Finding a crystal with a given surface energy among films that contain tantalum

Which of 10 films that contain tantalum has a surface energy of 1.00 J/m², within 0.10 J/m²? The surface energy is calculated for one candidate at a time with PBEsol in Quantum ESPRESSO. The following table gives the mean nearest-neighbour distance of the candidates, taken from earlier calculations.

<table>
<tr><th>candidate</th><th>crystal structure</th><th>film</th><th>mean nearest-neighbour distance (Å)</th></tr>
<tr><td>Ba2YTaO6(110)</td><td>Fm-3m</td><td>8.9 Å</td><td>2.142</td></tr>
<tr><td>Ta3CN2(010)</td><td>Amm2</td><td>13.5 Å</td><td>2.050</td></tr>
<tr><td>TaNbN2(10-10)</td><td>P-3m1</td><td>5.0 Å</td><td>2.103</td></tr>
<tr><td>TaNb3O8(100)</td><td>Cmmm</td><td>6.9 Å</td><td>1.954</td></tr>
<tr><td>TaW2(001)</td><td>Fmmm</td><td>20.3 Å</td><td>2.719</td></tr>
<tr><td>Ta2AlCu(110)</td><td>Pmmm</td><td>4.6 Å</td><td>2.653</td></tr>
<tr><td>Ta2O5(010)</td><td>Pmmn</td><td>19.5 Å</td><td>1.931</td></tr>
<tr><td>Ta2V(110)</td><td>I4/mmm</td><td>11.2 Å</td><td>2.625</td></tr>
<tr><td>Li2TaNbO6(010)</td><td>Amm2</td><td>6.6 Å</td><td>1.866</td></tr>
<tr><td>BaTaSbO6(11-20)</td><td>P312</td><td>10.7 Å</td><td>2.012</td></tr>
</table>

The choice is guided by earlier results for films that contain tantalum. In these, the crystals with a larger mean nearest-neighbour distance mostly also have a higher surface energy.

Starting with Ba2YTaO6(110), we obtain 1.39 J/m². The value exceeds the target, so a crystal with a smaller mean nearest-neighbour distance comes next. For Ta3CN2(010), with 2.050 Å, the result is 3.80 J/m². For Ta3CN2(010), the value went the wrong way, contrary to the rule of thumb. This shows that the mean nearest-neighbour distance is not the only factor. We continue. To lower the result, we choose a smaller mean nearest-neighbour distance. The candidate Li2TaNbO6(010) (1.866 Å) gives 0.15 J/m². Linear estimate from the last two results: mean nearest-neighbour distance about 1.909 Å. The nearest remaining candidate, Ta2O5(010) at 1.931 Å, gives 0.75 J/m². From the last two results, a straight line points to a mean nearest-neighbour distance near 1.958 Å. TaNb3O8(100) is nearest among those left, with 1.954 Å, and gives 0.92 J/m². TaNb3O8(100) meets the target with 0.92 J/m². The search took five runs.